The biaxial strain in the (100) plane at which HfSn3O8 (Cmmm) reaches a chosen minimum direct gap

We look for the biaxial strain in the (100) plane that brings the minimum direct gap of HfSn3O8 (Cmmm) to 2.04 eV, allowing a deviation of 0.02 eV. The runs are PBEsol calculations carried out in CP2K. Calculations are available only at -2.25, -1.5, -0.75 and 0 %, so the answer has to be chosen from among these settings.

At -1.5 %, the first run gives a value of 1.93 eV. Since the result is too low and a single point gives no direction, a second run at -0.75 % is needed. It yields 1.83 eV.

Taking the last two runs as points on a straight line puts the target at roughly -2.33 %. Running at -2.25 %, as near to that as the settings allow, gives 2.04 eV. That is close enough to the target, and the search is complete after three runs.

The following table gathers the runs from the steps above, kept in the sequence in which they were made.

\begin{tabular}{lr}
\hline
strain (\%) & minimum direct gap (eV) \\
\hline
-1.5 & 1.93 \\
-0.75 & 1.83 \\
-2.25 & 2.04 \\
\hline
\end{tabular}